### How the biaxial strain in the (001) plane controls the band gap of CaSe (rock salt)

The target is a band gap of 1.939 eV for CaSe (rock salt), with a tolerance of 0.007 eV. The setting to be varied is the biaxial strain in the (001) plane. All runs use PBEsol in GPAW. Only the settings -1.2, 0, +1.2 and +2.4 % can be computed. Values between them are not available.

A first calculation at 0 % yields 1.903 eV. The value is below the target. The direction to move is not yet known, so we try -1.2 %. The result is 1.843 eV. The last two runs define a straight line. It meets the target at roughly +0.7 %. The closest setting available is +1.2 %, with a result of 1.942 eV. This lies within the tolerance of the target, so the search ends.

For reference, the runs are listed below in the order in which they were made.

```
strain (%)  band gap (eV)
0                   1.903
-1.2                1.843
1.2                 1.942
```